Using r2SCAN+D4 in VASP, we calculate the minimum direct gap of 10 crystals that contain caesium one at a time until one comes to 2.23 eV, within 0.10 eV. We took the crystal structures as relaxed beforehand with PBE. The mean atomic mass of each candidate is already known and is listed below.

```
candidate  structure  mean atomic mass (u)
Cs6Cl4O         R-3c                    87
Cs3Rb2Cl5     P4/mmm                    75
Cs3K2Cl5      P4/mmm                    65
CsMgCl3     P6_3/mmc                    53
CsAu       CsCl type                   165
Cs6Br4O         R-3c                   103
Cs3Tl2Cl5     P4/mmm                    98
Cs3Ag2Cl5     P4/mmm                    79
Cs3Na2Cl5     P4/mmm                    62
Cs6I4O          R-3c                   120
```

Earlier results for crystals that contain caesium show that those with a higher mean atomic mass mostly have a smaller minimum direct gap, and we use this to guide the choice.

We start with Cs3Ag2Cl5, which gives 2.92 eV. The result is above the target, so we pick a crystal with a higher mean atomic mass. Cs3Tl2Cl5, at 98 u, gives 4.21 eV. The rule of thumb fails for Cs3Tl2Cl5, whose result lies further from the target. So the mean atomic mass is not all that counts. We continue. To bring the result down, we choose Cs6I4O, whose mean atomic mass is higher at 120 u. The calculation gives 2.23 eV. Its value matches the target of 2.23 eV within the tolerance, so this is the crystal the search was meant to find.